Ionisation energy among films that contain tellurium

Which of these 8 films that contain tellurium has an ionisation energy of 4.727 eV, within 0.020 eV? Each candidate is calculated in turn, with WC in Quantum ESPRESSO 7.5. A relaxation with PBEsol preceded these calculations. The table lists the band gap of each candidate. The values come from earlier calculations.

```
candidate,crystal structure,film,band gap (eV)
Zn4TeSe2S(11-20),P3m1,10.0 Å,1.649
ZnTe(10-10),–,"11 Å, Te at the surface",1.673
Zn3Te2S(10-10),–,"11 Å, S at the surface",1.332
PbTe(010),–,"8 Å, Te at the surface",0.545
Pb2TeS(010),–,"8 Å, S at the surface",0.530
Pb2TeSe(010),–,"8 Å, Se at the surface",0.490
MgCdTeS(11-20),–,"8 Å, Te at the surface",1.328
Zn3Te2Se(10-10),–,"11 Å, Se at the surface",1.500
```

Earlier results for films that contain tellurium show a trend. Those with a larger band gap mostly have a higher ionisation energy. This guides the choice.

The first candidate is MgCdTeS(11-20). Its ionisation energy comes out at 5.045 eV.

Too high. Next comes a crystal with a smaller band gap, PbTe(010) (0.545 eV). Result: 4.728 eV.

That is close enough to 4.727 eV. This crystal is the answer.